# Selecting among crystals that contain germanium by mean nearest-neighbour distance

Calculations with GFN1-xTB in tblite determine the mean nearest-neighbour distance of 12 crystals that contain germanium, one at a time, until one comes to 1.7494 Å, within 0.0200 Å.

The table lists the known mean atomic mass of every candidate.

```
candidate,mean atomic mass (u)
Si4GeC3 (Pmm2),28
Si5GeSn2 (Cmm2),56
Si2GeC5 (Cm),24
Ge11Sn5 (Pm),87
Si3Ge2PbC2 (Cmm2),58
Si3Ge13 (P3m1),64
SiGe (Pmma),50
Ge5Sn7 (P3m1),100
Si2GeC3 (P6_3mc),27
Ge2Sn (I-4m2),88
Ge2Sn (I4_1/amd),88
Ge5Sn3 (P-43m),90
```

For crystals that contain germanium, earlier results link the mean atomic mass to the mean nearest-neighbour distance: where the mean atomic mass is higher, the mean nearest-neighbour distance is mostly larger. The choice of candidates follows this. Ge2Sn (I4_1/amd) comes first and gives a mean nearest-neighbour distance of 2.5332 Å. The result exceeds the target. Si2GeC5, whose mean atomic mass is lower at 24 u, follows and gives 1.7594 Å. The crystal matches the target of 1.7494 Å. The search ends after two runs.